## Which biaxial strain in the (0001) plane gives Hf3Se5S (R3) the wanted density

The target is a density of 7.317 g/cm³ for Hf3Se5S (R3), with a tolerance of 0.010 g/cm³. The setting varied is biaxial strain in the (0001) plane. Each run is an r2SCAN+D3(BJ) calculation in VASP. Runs are available only at -1, -0.5, 0, +0.5 and +1 %.

The search starts at +0.5 %. The result there is 7.147 g/cm³. The value so far is too low. It is known that stretching a crystal usually lowers its density. The next setting is therefore −0.5 %. It gives 7.259 g/cm³. The last two points, joined by a straight line, meet the target at about −1.02 %. The closest setting on offer is −1 %. There the value is 7.317 g/cm³. The result meets the target within the tolerance. No further runs are needed.